Finding the right share of Ga replaced by Al for a chosen volume per atom in Ga3SbAs2 (Imm2)

At which share of Ga replaced by Al does the volume per atom of Ga3SbAs2 (Imm2) reach 25.89 Å³, to within 0.02 Å³? Calculations with PBE in GPAW 26.7.0 can answer that. Not every setting is open to calculation. Runs can be carried out at 0, 33.3, 50, 83.3 and 100 % only.

At 33.3 %, the starting point, the result is 25.78 Å³. Since the result falls short and one run cannot tell the direction, another run at 0 % is made. The result is 25.90 Å³. That meets the target within the tolerance, so no further runs are needed.